The biaxial strain in the (010) plane is varied until the calculated density of ZrTi2VN4 (P2/m) comes within 0.020 g/cm³ of 6.061 g/cm³. All runs use PBEsol in VASP. No settings other than -2, -1, 0, +1 and +2 % are accessible to calculation.

Starting at 0 %, the calculation gives 6.234 g/cm³. At this stage the result was too high. It is known that stretching a crystal usually lowers its density. Accordingly, the search moved to +2 %, where the calculated value was 6.068 g/cm³. This result lies within the tolerance, and the search ended.